The minimum direct gap of Zn3SeS2 (C222) depends on the strain along [010] under uniaxial stress. Runs with HSE06@PBE in GPAW are used to find where it comes to 1.92 eV, within 0.01 eV. Before these calculations, all structures were relaxed with a different method, PBE. Runs can only be done at -2.4, -1.2, 0, +1.2 and +2.4 %. Nothing in between is available.

Starting at 0 %, the calculation returns 1.97 eV.

The first value lies above the target. Which way to move is not yet known, so a second run follows at -1.2 %, with 2.01 eV.

Joining the last two results by a straight line gives about +1.5 % for the target. At +1.2 %, the nearest setting, the result is 1.92 eV.

After three runs, the setting +1.2 % gives 1.92 eV and meets the target.

Each run described in this section is given in the table, ordered by when it was made.

```
strain (%)  minimum direct gap (eV)
0                              1.97
-1.2                           2.01
1.2                            1.92
```